**Pressure as a means of setting the density of InTe (rock salt)**

Calculations with PBE in SIESTA 5.4.2 are used to locate the pressure at which the density of InTe (rock salt) reaches 6.95 g/cm³ to within 0.05 g/cm³. Runs are limited to 0, 2, 4, 6 and 8 GPa, and no intermediate settings are available.

Starting at 2 GPa, we obtain 6.70 g/cm³.

Physically, pressure raises the density. As the value so far is too low, the next run was made with 4 GPa, which yields 6.95 g/cm³.

This agrees with the target of 6.95 g/cm³ within the tolerance, and the search ends after two runs.